To settle which biaxial strain in the (001) plane yields a maximum zone-centre phonon frequency without LO shift of 336.39 cm⁻¹ for ScAl3 (Cu3Au type), within 1.00 cm⁻¹, a series of PBE calculations was run in VASP. Runs are available at -1.5, -0.75, 0, +0.75 and +1.5 % and at no other settings.

The first run, at +1.5 %, gives 322.12 cm⁻¹. The search began at the edge of the range, where the result turned out too low. That narrowed the options to settings on one side only, and the following run, with +0.75 %, gives 325.36 cm⁻¹. On a linear estimate, the target lies at about -1.80 %. The nearest setting that can be used is -1.5 %, and it gives 344.31 cm⁻¹. A straight line through the last two runs reaches the target at about -0.56 %. The nearest available setting is -0.75 %, which gives 336.26 cm⁻¹. That falls inside the tolerance, which brings the search to a close.